Which of these 8 crystals of two elements reaches a degree of spin polarisation near the Fermi level of 64 %? A miss of up to 2 % is allowed. We compute the degree of spin polarisation near the Fermi level of one candidate after another, using v2-sregTM in VASP. Before these calculations, each crystal structure had been relaxed with r2SCAN.

The mean atomic mass is already known for every candidate. It is listed below.

```
candidate   structure  mean atomic mass (u)
NiPt           P4/mmm                   127
VO2            rutile                    28
Fe3Pt      Cu3Au type                    91
Ni2Rh7          P-31m                    93
Ti2Cu3         I4/mmm                    57
Fe7Ni2          P-31m                    56
MnGa4           Im-3m                    67
Co7Ni2          P-31m                    59
```

Among crystals of two elements, a higher mean atomic mass mostly goes with a lower degree of spin polarisation near the Fermi level. We use this to choose the next candidate.

The first candidate is Ni2Rh7. Its degree of spin polarisation near the Fermi level comes out at 7 %.

Too low. The next candidate should have a lower mean atomic mass. We take VO2 (28 u), which gives 100 %.

A straight line through the last two results puts the target at a mean atomic mass of about 53 u. Of the candidates left, Fe7Ni2 comes nearest, at 56 u, and it gave 64 %.

This is the crystal we were looking for.